Which of the crystals that contain zinc has the wanted band gap

Our target is a band gap of 2.00 eV, with a tolerance of 0.08 eV, somewhere among 9 crystals that contain zinc. We calculate the candidates one by one with revPBE+D3 in SIESTA 5.4.2.

Earlier calculations have already provided the volume per atom of these candidates. They are listed here.

```
candidate      structure  volume per atom (Å³)
ZnBe2CdTe2Se2         Cm                 23.43
MgZnO2            Pmn2_1                 12.41
MgZnO2               R3m                 12.40
Zn3Hg2Te4Se         Imm2                 29.31
ZnBe2CdTe4            Cm                 26.35
ZnPbTe2            P-4m2                 37.84
ZnS               P6_3mc                 19.64
ZnSiO3               R32                  9.12
ZnO             wurtzite                 12.38
```

The search is guided by a trend seen in earlier results for crystals that contain zinc. Those with a larger volume per atom mostly have a smaller band gap.

The search begins with ZnBe2CdTe2Se2, whose band gap is 1.64 eV. Since the value is too low, we pick MgZnO2 (Pmn2_1), whose volume per atom is smaller at 12.41 Å³. The calculation gives 2.00 eV. That settles it after two runs: this crystal is the one we were looking for.